I tried to determine the biaxial strain in its plane at which CrCl3 (single layer) reaches a band gap of 1.69 eV, allowing a deviation of 0.01 eV. All runs were done with PBEsol in VASP 6.6.1. The settings available to me were -1.5, 0, +1.5 and +3 %, and no others.

For a starting point I chose -1.5 %. This gave 1.78 eV.
I began with the extreme setting, but the value it gave was too high. All remaining settings lay on one side of it. With +1.5 % I obtained 1.69 eV.
Since this lies within the tolerance, I took it as the final result and stopped.